Screening of crystals of space group P3m1 by elastic constant C13

Calculations with PET-OMat-S in UPET were made, one candidate at a time, to find which of 10 crystals of space group P3m1 had an elastic constant C13 of 90 GPa within 3 GPa. For each candidate the volume per atom was known from earlier calculations, as listed in the following table.

```
candidate   volume per atom (Å³)
Mg7CdTe2S6                 26.00
Ge2Pb3C                    28.66
ZnSnAs2                    26.42
Cu6Te2SeS3                 20.35
Si3Sn2C5                   12.80
Mn4Hg2SeS5                 24.46
ZrVN2                      10.51
AlGaAuP3                   21.12
GaIn2Sb2P                  30.94
Fe3Ni2Rh                   12.04
```

Earlier results for crystals of space group P3m1 showed that those with a larger volume per atom mostly had a lower elastic constant C13. This guided the choice of candidates. Mn4Hg2SeS5 came first and gave an elastic constant C13 of 42 GPa. This was too low, so a crystal with a smaller volume per atom came next: Cu6Te2SeS3, whose volume per atom was 20.35 Å³. It gave 60 GPa. From the last two results, a linear estimate placed the target near a volume per atom of 13.50 Å³. The candidate closest to this, Si3Sn2C5 with 12.80 Å³, gave 58 GPa. Against the rule of thumb, Si3Sn2C5 took the result further from the target. The volume per atom was clearly not the only factor, and the search continued. Being too low, the result pointed to a smaller volume per atom. ZrVN2 (10.51 Å³) was calculated next and gave 174 GPa. A linear estimate from the last two results pointed to a volume per atom of about 12.17 Å³. The nearest remaining candidate was Fe3Ni2Rh (12.04 Å³), which gave 89 GPa. The crystal sought had been found, after five runs.